We seek, among 9 crystals with the rock-salt structure, a crystal whose density of states near the Fermi level is 0.183 states/eV per atom, to within 0.020 states/eV per atom. Candidates are calculated one after another with PBE+SOC in VASP.

The mean nearest-neighbour distance of each candidate has been calculated before. The table that follows reports these results.

| candidate | mean nearest-neighbour distance (Å) |
|---|---|
| YP | 2.834 |
| TiN | 2.126 |
| HfN | 2.267 |
| NbN | 2.227 |
| HfB | 2.416 |
| HfC | 2.323 |
| YBi | 3.163 |
| YSb | 3.102 |
| YAs | 2.913 |

Among crystals with the rock-salt structure, a larger mean nearest-neighbour distance has in earlier results mostly gone together with a lower density of states near the Fermi level. The search draws on this tendency.

1. For HfB, the first candidate, the calculation yields 0.561 states/eV per atom.
2. The next candidate, YBi, has a larger mean nearest-neighbour distance of 3.163 Å, since the last result was too high. It gives 0.183 states/eV per atom.

This value is close enough to the target of 0.183 states/eV per atom. The search among the crystals ends here.